### Which biaxial strain in the (001) plane gives Sc4AlGaN6 (C2/m) the electronic permittivity I want

The question here is which biaxial strain in the (001) plane gives Sc4AlGaN6 (C2/m) an electronic permittivity of 9.52, within 0.01. I calculated it with PBEsol in the unnamed plane-wave code. The only settings available for runs are 0, +0.8, +1.6 and +2.4 %.

I began with 0 % and got 9.45. The next run uses +0.8 % and gives 9.47. I chose it because the first run, made at the extreme setting, gave a result that was too low, so only settings on one side were left. A straight line through the last two runs reaches the target at about +2.80 %. The nearest setting available is +2.4 %, which gives 9.58. From a linear estimate over the last two runs, the target should be near +1.53 %. The nearest setting I can use is +1.6 %: 9.52. The target of 9.52 is met within the tolerance, and the search stops.